Target: a minimum direct gap of 0.612 eV for Sc2Ge2Te5 (P-3m1), within 0.010 eV, to be reached by adjusting the strain along [0001] under uniaxial stress. Runs use vdW-DF in SIESTA 5.4.2. Geometries come from an earlier relaxation with rev-vdW-DF2. Runs are possible only at -3.6, -2.4, -1.2 and 0 %.

A first calculation at 0 % yields 0.739 eV.

The first run used an extreme setting and gave a value that is too high, so only settings on one side remain. Next is -1.2 %, which gives 0.681 eV.

Following a straight line through the last two runs, about -2.6 % should hit the target. At -2.4 %, the nearest setting available, the result is 0.616 eV.

Close enough to 0.612 eV, and the search stops here.